The search seeks, among 11 crystals that contain palladium, one with a longitudinal speed of sound of 4.999 km/s to within 0.020 km/s, calculating each candidate in turn with EAM in LAMMPS 22 Jul 2025. The volume per atom of each candidate, known from earlier calculations, is listed below.

```
candidate           volume per atom (Å³)
Au3Pd (Cu3Au type)                 16.39
CoCuPd (P-3m1)                     12.84
Fe2Co3Ni2Pd (Pmm2)                 11.75
Fe2PdPt (P4/mmm)                   12.99
CuPd3 (Pmmm)                       14.13
FePd3 (C2/m)                       13.99
Fe2Ni2Pd3Pt (Amm2)                 13.08
CoPdPt (P3m1)                      13.63
Co3Ni3Pd2 (Pm)                     12.16
NiPd (NiAs type)                   13.21
Ni5Pd (P-3m1)                      11.76
```

Earlier results for crystals that contain palladium show that those with a larger volume per atom mostly have a lower longitudinal speed of sound, which guides the choice of candidates. Starting with Au3Pd, the result is 3.517 km/s. To raise the result, Ni5Pd, with a smaller volume per atom of 11.76 Å³, is calculated next: 4.967 km/s. Since the value is too low, Fe2Co3Ni2Pd follows, with its smaller volume per atom of 11.75 Å³. The result is 4.989 km/s. This crystal meets the criterion, and the search concludes after three runs.